Using the unnamed code with LDA, 10 films that contain tungsten are screened one at a time for a density of states near the Fermi level of 0.881 states/eV per atom, within 0.030 states/eV per atom. Below are the candidates with their mean nearest-neighbour distance, obtained in earlier calculations.

| candidate | crystal structure | film | mean nearest-neighbour distance (Å) |
|---|---|---|---|
| Ti2Ta5W7(100) | – | 11 Å, Ti at the surface | 2.67 |
| WSiGe(010) | Cmmm | 4.0 Å | 2.53 |
| HfWN2(11-20) | P-6m2 | 4.4 Å | 2.07 |
| TiW(100) | Cmmm | 6.3 Å | 2.59 |
| NbWCN(010) | Cm | 4.4 Å | 2.05 |
| TiWC2(11-20) | R-3m | 7.6 Å | 2.06 |
| TaW(100) | Cmmm | 11.1 Å | 2.67 |
| WMo2(10-10) | CdI2 type | 7.6 Å | 2.56 |
| Ti5WC6(100) | C2/m | 19.2 Å | 2.10 |
| WMoSi4(010) | Cmmm | 11.7 Å | 2.53 |

Guided by earlier results for films that contain tungsten, where a larger mean nearest-neighbour distance mostly came with a higher density of states near the Fermi level, the search picks candidates accordingly. Starting with WMoSi4(010) gives a density of states near the Fermi level of 0.420 states/eV per atom. Too low. Moving to a larger mean nearest-neighbour distance, the next candidate is Ti2Ta5W7(100) (2.67 Å), which gives 1.087 states/eV per atom. With the result too high, the search moves to WMo2(10-10), whose mean nearest-neighbour distance is 2.56 Å, a smaller value. It yields 0.871 states/eV per atom. The crystal meets the requirement, so no further candidates are checked. Total: three runs.